The density of HfTiO4 (I4_1md) is to be brought to 6.935 g/cm³, within 0.010 g/cm³, by adjusting the biaxial strain in the (001) plane. All runs use PBEsol in GPAW. Results can be obtained at 0, +0.75, +1.5 and +2.25 %. Intermediate or additional settings are not available.

Starting at 0 %, the value obtained is 7.009 g/cm³. At this stage the result is too high. It is known that stretching a crystal usually lowers its density. The search therefore moves to +1.5 %, where the value is 6.862 g/cm³.

A linear estimate from the last two results places the target near +0.76 %. At +0.75 %, the closest setting available, the value is 6.935 g/cm³. This lies within the tolerance, and the search ends here.